Finding the biaxial strain in the (0001) plane that gives GaN (wurtzite) the mean nearest-neighbour distance we want

At what biaxial strain in the (0001) plane does the mean nearest-neighbour distance of GaN (wurtzite) reach 1.9582 Å, to within 0.0020 Å? In this example we answer that question with PBE calculations in the unnamed code. Only the following settings are available for the runs: -1.5, -0.75, 0, +0.75 and +1.5 %.

At 0 %, the first run comes out at 1.9673 Å. With the value currently too high, we can use the fact that stretching a crystal usually moves its atoms apart. This points us to −1.5 %, which gives 1.9489 Å. If we draw a straight line through the last two results, it meets the target at roughly −0.74 %. We therefore run at −0.75 %, the closest available setting, and get 1.9580 Å. That falls within the tolerance, and the search is complete.